### Finding one of the point defects in crystals that contain oxygen with the wanted change in volume per atom

We have been working through 15 point defects in crystals that contain oxygen to find one with a change in volume per atom of 5.5 %, within 0.3 %, by calculating the change in volume per atom of each candidate in turn with PBE in VASP 6.6.1. As a starting point, the distance to the site's neighbours of each candidate, obtained in earlier calculations, is given in the table below.

| candidate | crystal structure | defect | mean distance to neighbours (Å) |
|---|---|---|---|
| In2O3 | R-3c | Pb-doped, cell of 30 atoms | 2.336 |
| Ta3NbO10 | Cm | F-doped, cell of 28 atoms | 2.207 |
| Al2O3 | R-3c | H-doped, cell of 40 atoms | 1.992 |
| BaCrO2 | P4/mmm | In-doped, cell of 32 atoms | 2.239 |
| ScGaO3 | R3c | Hg-doped, cell of 40 atoms | 2.339 |
| TiVO3 | R-3 | Mn-doped, cell of 40 atoms | 2.141 |
| Si2N2O | Cmc2_1 | C-doped, cell of 30 atoms | 1.818 |
| Sr2ZrHfO6 | I4/m | F-doped, cell of 30 atoms | 2.240 |
| LaGaO3 | R-3c | 16.7% F | 2.376 |
| Zn5CdO6 | P3m1 | Cl-doped, cell of 36 atoms | 2.464 |
| Ga2O3 | R-3c | Al-doped, cell of 40 atoms | 1.957 |
| SnO2 | rutile | 25% F, +3% biaxial strain in the (001) plane | 2.269 |
| Al2SiO5 | P-1 | Sn-doped, cell of 32 atoms | 2.189 |
| MgZn2O3 | P3m1 | Au-doped, +0.75% biaxial strain in the (0001) plane, cell of 24 atoms | 2.254 |
| MgSn2O3 | P2_1/m | Ga-doped, cell of 24 atoms | 2.066 |

Since earlier work on point defects in crystals that contain oxygen found that a larger distance to the site's neighbours usually accompanies a larger change in volume per atom, the candidates were chosen with this in mind.

We began with SnO2 with 25% F and obtained a change in volume per atom of 6.7 %.

This is too high, so we turned next to a crystal with a smaller distance to the site's neighbours, namely Sn-doped Al2SiO5, whose distance to the site's neighbours is 2.189 Å. It gave 5.5 %.

The search therefore stopped with this crystal as the one being looked for.